Screening of crystals that contain magnesium for a target band gap

A band gap of 2.829 eV, within 0.100 eV, is the target for a search among 12 crystals that contain magnesium. Each candidate is calculated in turn with PBEsol+U in SIESTA. For each candidate, the volume per atom has been obtained in earlier calculations. The values are as follows.

| candidate | structure | volume per atom (Å³) |
|---|---|---|
| MgMoO4 | Cmcm | 13.2 |
| MgO | rock salt | 9.5 |
| MgSnO3 | P4mm | 13.9 |
| MgTaVO6 | Cm | 11.7 |
| MgCrO4 | Cmcm | 12.2 |
| MgZrO3 | P4mm | 13.9 |
| BaMgZrTiO6 | F-43m | 13.1 |
| MgWO4 | Cmcm | 13.3 |
| MgHfO3 | P4mm | 13.5 |
| MgTiO3 | R3m | 11.7 |
| MgTiO3 | P4mm | 12.3 |
| MgSO4 | Cmcm | 11.1 |

A trend is known from earlier results for crystals that contain magnesium: a larger volume per atom mostly goes with a smaller band gap. It is applied here to guide the choice. The search starts with MgHfO3, which gives 1.933 eV. As the last value lies below the target, MgTiO3 (P4mm), with a smaller volume per atom of 12.3 Å³, follows. It yields 2.866 eV. This result is close enough to 2.829 eV, and the crystal is taken as the one sought. In total, two runs were made.